Finding the biaxial strain in the (001) plane that gives ZrTi3N4 (Cmmm) the wanted strain normal to the plane

Using PBE in VASP, we look for the biaxial strain in the (001) plane at which ZrTi3N4 (Cmmm) reaches a strain normal to the plane of −0.498 %, allowing 0.100 % either way. The available settings are -1.6, -0.8, +0.8 and +1.6 %, and no others can be run.

We start at +1.6 % and get −0.984 %.

So far the result is too low. The physics helps here: a crystal that is stretched in a plane usually gets thinner across it. Following that, we go to −0.8 %, which gives 0.527 %.

Drawing a straight line through the last two results puts the target near +0.83 %. We run the closest setting, +0.8 %, and get −0.496 %.

The target of −0.498 % is met within the tolerance, and the search ends here.